Goal: find the strain along [1-100] under uniaxial stress that brings the transverse strain of In4Se3S (P3m1) to -0.25 %, give or take 0.03 %. Method: MACE-MPA-0+D3(BJ), code: MACE 0.3.16. Calculations can be done at -1, -0.5, +0.5 and +1 %, and at no other setting.

We start at +0.5 % and get -0.13 %. Our last value was too high, and since a crystal that is stretched in one direction usually shrinks across it, we know where to look next. The run at +1 % gives -0.26 %. That is within the tolerance, so the search ends here.